The biaxial strain in its plane required for a target minimum direct gap in PtSeS (single layer)

To locate the biaxial strain in its plane that brings the minimum direct gap of PtSeS (single layer) to 1.26 eV (tolerance 0.01 eV), we carried out a series of GFN1-xTB calculations with tblite 0.8.0. Calculations are available only at the following settings: -0.8, 0, +0.8 and +1.6 %.

At 0 %, the calculation gives 1.37 eV. This is too high, and since the direction of change is not yet known, a second run was made at -0.8 %. It gives 1.40 eV.

The previous change moved the value away from the target. A run on the opposite side, at +1.6 %, yields 1.26 eV. This agrees with the target of 1.26 eV within the tolerance, and the search ends after three runs.